This search fixes the thickness of a film with (110) faces for which TiPdSi (half-Heusler) reaches a mean nearest-neighbour distance of 2.4851 Å, give or take 0.0010 Å. Calculations: PET-OMat-S, UPET 0.3.1. The setup allows runs at 4.1, 6.2, 8.2 and 10.3 Å and at no other settings.

At 6.2 Å the calculation returns 2.4774 Å.

The result lies below the target. To find out which way to go, we run at 8.2 Å and get 2.4854 Å. This meets the target of 2.4851 Å, so no further runs are needed.